Screening of films with (0001) faces that contain oxygen by surface energy

The aim was to find which of 12 films with (0001) faces that contain oxygen had a surface energy of 1.657 J/m², within 0.060 J/m². The surface energy was calculated for one candidate at a time with PBE in VASP.

The candidates, with their mean nearest-neighbour distance from earlier calculations, were as follows.

```
candidate      crystal structure    film  mean nearest-neighbour distance (Å)
MgO(0001)               P6_3/mmc   8.5 Å                                 2.03
Ti2O3(0001)                 R-3c   9.3 Å                                 1.95
Tl6TeO6(0001)                R-3   3.7 Å                                 2.21
TiCoO3(0001)                 R-3   4.7 Å                                 1.87
MgSnO3(0001)                 R-3   9.5 Å                                 2.01
InCu3O2(0001)               R-3m   9.8 Å                                 1.95
V2O3(0001)                  R-3c   4.8 Å                                 1.84
MgSiO3(0001)                 R-3  18.3 Å                                 1.83
SiO2(0001)                P3_221   5.5 Å                                 1.58
Sc2O3(0001)                 R-3c   9.4 Å                                 2.04
Al2O3(0001)                 R-3c   4.4 Å                                 1.75
LiTaO3(0001)                 R-3   4.8 Å                                 1.95
```

Earlier results for films with (0001) faces that contain oxygen showed that those with a larger mean nearest-neighbour distance mostly had a lower surface energy. This guided the choice of candidates.

First, V2O3(0001) was calculated: 1.416 J/m².

This was too low, so a crystal with a smaller mean nearest-neighbour distance came next: Al2O3(0001), whose mean nearest-neighbour distance was 1.75 Å. It gave 1.663 J/m².

That result was within the tolerance, and the search among the crystals ended with this one.